# Selecting from crystals of space group F-43m by maximum zone-centre phonon frequency without LO shift

The task: find one of 11 crystals of space group F-43m whose maximum zone-centre phonon frequency without LO shift is 258.1 cm⁻¹, within 5.0 cm⁻¹. We calculate candidates one by one with r2SCAN in the unnamed plane-wave code.

Earlier work gives us the bulk modulus for all candidates. The table collects them.

| candidate | bulk modulus (GPa) |
|---|---|
| MnCoRhGe | 196.5 |
| TaRuWMo | 283.4 |
| GaAgPtRu | 198.5 |
| TiTaAlW | 187.9 |
| TaAlWMo | 223.4 |
| TiNbRhMo | 215.9 |
| CsLiWO4 | 36.9 |
| NbMnAlCo | 216.8 |
| LiAlCo4Se8 | 82.0 |
| TiNiWMo | 227.4 |
| TaNbRuW | 257.2 |

Among crystals of space group F-43m, a higher bulk modulus mostly goes with a lower maximum zone-centre phonon frequency without LO shift, as earlier results show. This guides our next pick. The search begins with CsLiWO4, at a maximum zone-centre phonon frequency without LO shift of 992.7 cm⁻¹. The result lies above the target. The next candidate needs a higher bulk modulus. We take TaNbRuW (257.2 GPa) and get 249.8 cm⁻¹. The last two results give a linear estimate: a bulk modulus of about 254.7 GPa. We take TiNiWMo, at 227.4 GPa, as the nearest remaining candidate. It gives 258.1 cm⁻¹. That matches the target of 258.1 cm⁻¹, and we stop here after three runs.